# Which strain along [100] under uniaxial stress gives the wanted transverse strain for Mo4Se7S (Pm)

Target: a transverse strain of 0.407 % for Mo4Se7S (Pm), within 0.040 %. The setting to vary is the strain along [100] under uniaxial stress. All runs use r2SCAN+D3(BJ) in the unnamed plane-wave code. Settings are fixed in advance. They are -2, -1, +1 and +2 %, and runs are possible at these only.

The search starts at -1 %. The result is 0.202 %. So far the result is too low. Since a crystal that is stretched in one direction usually shrinks across it, the search moves to -2 %. That run gives 0.412 %. The target is met. The search ends here, after two runs.